# Which of the crystals of four elements had the wanted density

Which of 11 crystals of four elements had a density of 7.30 g/cm³, within 0.10 g/cm³? The density was calculated for one candidate at a time with rev-vdW-DF2 in CP2K.

For each candidate, the mean atomic mass was known beforehand:

| candidate | mean atomic mass (u) |
|---|---|
| Zr2Ti2NbN5 (C2/m) | 44.1 |
| Hf2PtSe2S4 (P-3m1) | 93.1 |
| ZrHfTiSe6 (R3) | 87.9 |
| VIn2PO8 (Amm2) | 36.6 |
| NbGaTe2Se2 (P-6m2) | 96.0 |
| Sr3Zr3In2C2 (P-4m2) | 79.0 |
| Al2Ga2SbAs3 (P-4m2) | 67.5 |
| WMoTe2S2 (Cm) | 99.9 |
| Si3GeSnC3 (P3m1) | 39.0 |
| K3BaSe2I (P4/mmm) | 77.1 |
| ReMoTe2S2 (P-6m2) | 100.2 |

The choice of candidates drew on a pattern seen earlier in crystals of four elements: where the mean atomic mass was higher, the density was mostly higher as well. ReMoTe2S2 was calculated first. Its density came to 7.56 g/cm³. Since the value was above the target, NbGaTe2Se2 was tried next, with a lower mean atomic mass of 96.0 u. The result was 6.41 g/cm³. Joining the last two results with a straight line suggested a mean atomic mass near 99.3 u. WMoTe2S2, at 99.9 u, was the nearest remaining choice and gave 7.31 g/cm³. This crystal met the target, and the search ended there.